The pressure that brings the minimum optical phonon frequency of Si2Ge (Imma) to 99.7 cm⁻¹ ± 0.4 cm⁻¹ is sought, using LDA in CP2K. Permitted settings for the runs are 0, 1.5, 3, 4.5 and 6 GPa. Intermediate values are not available.

A first calculation at 0 GPa yields 105.8 cm⁻¹.

The first run already used a setting at the end of the range, and its value came out too high. That leaves only the settings on one side of it, so the next run uses 3 GPa. It gives 102.0 cm⁻¹.

A straight-line estimate gives about 4.8 GPa. The nearest setting, 4.5 GPa, yields 99.9 cm⁻¹.

The target is met within the tolerance, which ends the search.